### Finding the thickness of a film with (001) faces that gives InI (Cmcm) a chosen electron affinity

For InI (Cmcm), what thickness of a film with (001) faces gives an electron affinity of 3.67 eV within 0.01 eV? Calculations with LDA, done in PySCF, will tell us. Keep in mind that a different method, r2SCAN, was used to relax the crystal structures before these calculations were done. The calculations can only be run at the following settings: 4.7, 7, 9.3 and 11.7 Å.

At 9.3 Å, the starting point, the calculation yields 3.75 eV. The result lies above the target, but from a single run the right direction is unknown. A run at 4.7 Å gives 3.62 eV. With the target between the values found at 4.7 Å and 9.3 Å, 7 Å is a sensible next choice, as it lies between them. It yields 3.67 eV. This meets the target within the tolerance, and the search stops here. All together, three runs were made.

The next table gathers the runs from this section in the sequence in which they were done.

```
thickness (Å)  electron affinity (eV)
9.3                              3.75
4.7                              3.62
7                                3.67
```